For PbSe (rock salt), the strain along [111] under uniaxial stress that brings the band gap to 0.35 eV within 0.01 eV was sought through calculations with PBE in ABINIT 10.8.3. No settings other than -3, -2, -1 and 0 % can be used in the calculations.

At 0 %, the first calculation yielded 0.44 eV. Since the first run, at the outermost setting, gave too high a value, only one direction was left open. Accordingly, −2 % was examined next, and 0.27 eV was obtained. According to a straight line through the two latest results, the target lies at about −1.1 %. At −1 %, the nearest possible setting, 0.35 eV was obtained. With this, the target was reached to within the tolerance after three runs in total.